## Matching a wanted volume per atom with one of the crystals that contain tin

Suppose we need a volume per atom of 16.363 Å³, within 0.800 Å³, and have 16 crystals that contain tin to choose from. Using SevenNet-l3i5 in SevenNet, we calculate the volume per atom of one candidate after another.

Each candidate's mean atomic mass is already available:

| candidate | mean atomic mass (u) |
|---|---|
| Ba2SrSn4PbO12 (I4/mmm) | 62 |
| Si2Sn3Pb3 (P3m1) | 129 |
| TiSnPb2O6 (R3m) | 68 |
| ZnCuSn2O4 (P4mm) | 54 |
| Ca2TiSnO6 (P4/mmm) | 34 |
| TiSnPb2O6 (I4mm) | 68 |
| Ba2SnPbO6 (I4/m) | 70 |
| Ge5SnN8 (Pm) | 42 |
| Si6SnPb (P-42m) | 62 |
| SnSiO4 (P-3m1) | 35 |
| MoSnH2O6 (R-3) | 31 |
| SnO2 (fluorite) | 50 |
| SiGeSn2O8 (I-4) | 39 |
| Ti2SnPb3O9 (P4/mmm) | 65 |
| Li2Hg2Sn2Sb3As (Fmm2) | 109 |
| Ti2SnPbS6 (P4/mmm) | 61 |

Earlier results show a rule for crystals that contain tin: if the mean atomic mass is higher, the volume per atom is mostly larger too. The choice follows this rule.

Candidate one is Ge5SnN8, and its volume per atom is 13.414 Å³. Since the value is too low, the next candidate has a higher mean atomic mass: ZnCuSn2O4 with 54 u, giving 16.226 Å³. So this is the crystal we wanted, found after two runs.